At which biaxial strain in the (111) plane does the band gap of SrTe (rock salt) reach 1.561 eV, within 0.007 eV? This section answers the question with PBEsol calculations in PySCF 2.15.1. Calculations are available at 0, +1.2, +2.4 and +3.6 % and at no other settings.

At +3.6 %, the first run gives a value of 1.508 eV. The first run used a setting at one end of the range, and its value came out too low. Only settings on one side remain, so the next run uses +2.4 %. It gives 1.563 eV. That is close enough to 1.561 eV, and no further runs are needed.